The target is a volume per atom of 30.1 Å³ for CuBiTeSe (Pmc2_1), to within 0.1 Å³. Runs with PBE in GPAW at different values of the biaxial strain in the (100) plane are used to locate it. The available settings for this search are 0, +1, +2 and +3 %, so the answer has to be taken from these alone.

Starting at 0 %, we obtain 29.3 Å³. Because stretching a crystal usually gives it more volume, a result that is too low tells us which side of the range to try next. We therefore choose +2 % and obtain 30.2 Å³. This lies within the tolerance, which completes the search. Between the runs, the interpolated setting for exactly 30.1 Å³ is about +1.78 %.